## Screening crystals that contain calcium by effective hole mass

The search covers 9 crystals that contain calcium. Target: an effective hole mass of 0.84 mₑ, within 0.20 mₑ. Each candidate is calculated in turn, with PBE+D3(BJ) in SIESTA.

Earlier calculations give the band gap of each candidate:

| candidate | band gap (eV) |
|---|---|
| CaAlF5 (C2/c) | 7.1 |
| CaPbF4 (R-3m) | 4.7 |
| CaZn6CdS8 (P-42m) | 2.1 |
| CaMg3H8 (Immm) | 2.7 |
| CaZn3O4 (P-43m) | 1.6 |
| CaCdSi2O6 (C2/c) | 3.5 |
| CaH2 (Pnma) | 3.0 |
| Ca2BeF6 (Immm) | 6.1 |
| CaMg2Bi2 (P-3m1) | 0.6 |

Earlier results for crystals that contain calcium show a trend. Those with a larger band gap mostly have a larger effective hole mass. This guides the choice.

The opening candidate, CaMg2Bi2, yields 0.11 mₑ. Too low. CaZn3O4, with a larger band gap of 1.6 eV, comes next. It yields 0.94 mₑ. This is the crystal sought. The search ends after two runs.